To see at which biaxial strain in the (100) plane SiGeSn2O8 (Pmmm) attains a band gap of 1.94 eV, within 0.02 eV, we run a sequence of calculations with rSCAN in VASP. Before these calculations, the structures had been relaxed with a different method, r2SCAN. It is worth stating the constraint explicitly: the only settings available for runs are -1, 0, +1 and +2 %.

The first calculation is done at 0 %. It gives 2.03 eV.
That is too high, and from one run we cannot tell which way to go. So we try +2 % as well, which gives 1.84 eV.
If we draw a straight line through the last two points, it meets the target near +0.9 %. We take +1 %, the closest setting we have, and obtain 1.93 eV.
This result is within the tolerance, so the search is finished.